The question is which of 9 crystals that contain silver has a Fermi velocity of 11.92 ×10⁵ m/s, within 0.30 ×10⁵ m/s. The Fermi velocity is calculated with r2SCAN+D3(BJ)-ATM in the unnamed plane-wave code, one candidate at a time.

The mean atomic mass of each candidate is already known and is listed in the following table.

```
candidate	structure	mean atomic mass (u)
Ag2Sn	antifluorite	111
Cu2AgSn	P-6m2	88
ZnAg	CsCl type	87
InAgTeO	P3m1	92
SrAgO2	P4/mmm	57
YAgTeO	P3m1	85
AlAgTe2	Amm2	98
AlCu2Ag	P-6m2	65
TiAl2Ag	P4/mmm	52
```

The choice was guided by earlier results for crystals that contain silver, in which a higher mean atomic mass usually accompanied a higher Fermi velocity.

A calculation for InAgTeO, the first candidate, yields 4.49 ×10⁵ m/s. The result lies below the target, and the search moves to a higher mean atomic mass. For Ag2Sn (111 u) the calculation yields 11.71 ×10⁵ m/s. Its result meets the target of 11.92 ×10⁵ m/s within the tolerance, which identifies it as the crystal sought.